The aim is a lattice parameter a of 4.12 Å for SnPbO3 (cubic perovskite), with a tolerance of 0.01 Å. The required pressure is located by a series of PBE calculations in CP2K. The settings considered here are restricted to 0, 3, 6 and 9 GPa.

The search is begun at 0 GPa, where 4.15 Å is found. It is known that pressure usually shortens the lattice parameters. With the current value too high, the calculation was therefore repeated at 3 GPa, which yielded 4.12 Å. The result is therefore sufficiently close to the target of 4.12 Å, and no further runs were needed.